Controlling the mean nearest-neighbour distance of ZnAlAsS (R3m) with the biaxial strain in the (10-10) plane

Our aim is a mean nearest-neighbour distance of 2.371 Å for ZnAlAsS (R3m), within 0.001 Å, by choosing the biaxial strain in the (10-10) plane. We find the right setting through PET-MAD-S 1.6 calculations done with UPET. Only the following settings can be computed: 0, +1, +2 and +3 %.

The first run, at 0 %, gives 2.361 Å.

The result is too low. Physics helps with the next choice here: stretching a crystal usually moves its atoms apart. Following this, we move to +2 %, which gives 2.379 Å.

A linear estimate from the last two runs points to about +1.1 %. The nearest setting we can use is +1 %, and it gives 2.371 Å.

That lies close enough to the target of 2.371 Å, and the search is complete after three runs.